Task: find the pressure at which Zr3HfO8 (C2/m) has a mean nearest-neighbour distance of 2.173 Å (tolerance 0.002 Å). Method: PET-MAD-S 1.6, in UPET 0.3.1. Only the settings 0, 4, 8 and 16 GPa are available for calculation.

The first run is at 16 GPa and gives 2.153 Å.

The value so far is too low. Since pressure usually brings the atoms closer together, the next setting is 8 GPa, on the side this indicates. It gives 2.172 Å.

The target is 2.173 Å, and this result is within the tolerance. Total: two runs.